This section shows how the pressure needed for a volume per atom of 23.55 Å³ in Hf2WSiO8 (P3m1) can be found by calculation. We accept a deviation of 0.10 Å³ and use PBEsol in Quantum ESPRESSO 7.5. The calculations can be carried out only at the following settings: 0, 2, 4 and 8 GPa.

To begin with, we try 0 GPa, and the result is 25.47 Å³. Our result is too high, and we use what is known to decide the next step. As pressure lowers the volume per atom, the appropriate setting is 4 GPa. With it we obtain 24.47 Å³. Assuming a straight line through the two most recent points, we expect the target at about 7.7 GPa. The run at 8 GPa, the nearest available setting, gives 23.52 Å³. This lies within the tolerance, and we stop the search at this point.